### Which biaxial strain in the (110) plane gives CdGeP2 (I-42d) the extinction coefficient at 193 nm we want

For CdGeP2 (I-42d), I searched for the biaxial strain in the (110) plane that gives an extinction coefficient at 193 nm of 2.48, within 0.01. The runs used HSE06 in VASP 6.6.1. The runs are limited to 0, +0.8, +1.6 and +2.4 %.

I started at 0 %. That gives 2.54.

Since the first run already used a setting at the end of the range, there was nowhere to go but back. Its value had been too high. I moved to +1.6 %. That run gives 2.48.

This one is within the tolerance. The search is finished.